## Share of Cs replaced by Rb required for a target lattice parameter b in CsBaI3 (Pnma)

This record addresses the following question: at which share of Cs replaced by Rb does the lattice parameter b of CsBaI3 (Pnma) reach 5.185 Å, within 0.004 Å? The answer is determined by calculations with PBEsol in GPAW 26.7.0. Results exist for the settings 25, 50, 75 and 100 % only. Intermediate settings were not computed.

The first run, at 75 %, gives 5.161 Å.
As the result falls short of the target and its dependence is not yet known, a further run is made at 100 %. It gives 5.136 Å.
A linear estimate from the last two results places the target near 51 %. The closest setting, 50 %, gives 5.187 Å.
This value lies within the tolerance of the target, and the search stops after three runs.